Searching crystals of space group Cm that contain oxygen for a target minimum direct gap

The aim was to identify which of 16 crystals of space group Cm that contain oxygen had a minimum direct gap of 3.62 eV within 0.10 eV. Candidates were calculated one after the other with LDA in CP2K 2026.2. The calculations were carried out on structures relaxed with PBEsol.

For all candidates, the mean atomic mass was available beforehand and is listed below.

| candidate | mean atomic mass (u) |
|---|---|
| Y2VGaO7 | 37.32 |
| Mg3Zn5O8 | 32.99 |
| Sc2SiGeO7 | 27.51 |
| Al2SiGeO7 | 24.24 |
| Sc2AlGaSiO8 | 26.36 |
| CdH2O2 | 29.28 |
| LaBi3O8 | 74.49 |
| Zn2Al3InO8 | 32.47 |
| Mg3Zn2CdO6 | 34.34 |
| LaP3O8 | 29.99 |
| Zn3CdO4 | 46.57 |
| Ga2SiGeO7 | 32.01 |
| Zn2Al3GaO8 | 29.24 |
| LaSb3O8 | 52.68 |
| Zn3In2GeO8 | 44.74 |
| LaY3O6 | 50.16 |

The selection relied on a trend observed earlier for crystals of space group Cm that contain oxygen: where the mean atomic mass was higher, the minimum direct gap was mostly smaller. For Zn3In2GeO8, calculated first, the minimum direct gap came out as 0.91 eV. This result was too low, so a crystal with a lower mean atomic mass was taken next: Al2SiGeO7, with 24.24 u, gave 3.58 eV. The search among crystals ended here, as this candidate matched the target within the tolerance.